Data on NiAs (NiAs type): pressure and the resulting density of states near the Fermi level

This section records a search for the pressure that brings the density of states near the Fermi level of NiAs (NiAs type) to 0.495 states/eV per atom, with a tolerance of 0.005 states/eV per atom. All runs use PBEsol in SIESTA. Calculations are available only at the following settings: 0, 5, 10 and 15 GPa.

The first setting tried is 5 GPa, and the value there is 0.557 states/eV per atom. This is too high, and one run does not show which way to move, so a second run is made at 10 GPa. It gives 0.525 states/eV per atom. A linear estimate from the last two runs puts the target at about 14.7 GPa. The closest setting available is 15 GPa, and it gives 0.492 states/eV per atom. As this falls within the tolerance, the search is complete.